Selecting a crystal from crystals of the CsCl type by its volume per atom

Which of 12 crystals of the CsCl type has a volume per atom of 11.6 Å³, within 1.0 Å³? The volume per atom is calculated for one candidate at a time with PBE in VASP. Each candidate's mean atomic mass is already known. The table below lists these values.

| candidate | mean atomic mass (u) |
|---|---|
| HfGe | 125.6 |
| GaNi | 64.2 |
| CdAu | 154.7 |
| CsBr | 106.4 |
| AlFe | 41.4 |
| BaHg | 169.0 |
| MnCl | 45.2 |
| SrO | 51.8 |
| SbP | 76.4 |
| BaTe | 132.5 |
| LiPb | 107.1 |
| SrCl | 61.5 |

Previous results for crystals of the CsCl type point to a common trend, in which candidates with a higher mean atomic mass mostly have a larger volume per atom. This trend is used to pick the next candidate.

The first candidate is BaTe, with a calculated volume per atom of 38.8 Å³.

The result is above the target. The search therefore moves to a crystal with a lower mean atomic mass, AlFe (41.4 u), which gives 11.9 Å³.

The target of 11.6 Å³ is met by AlFe, with a calculated value of 11.9 Å³.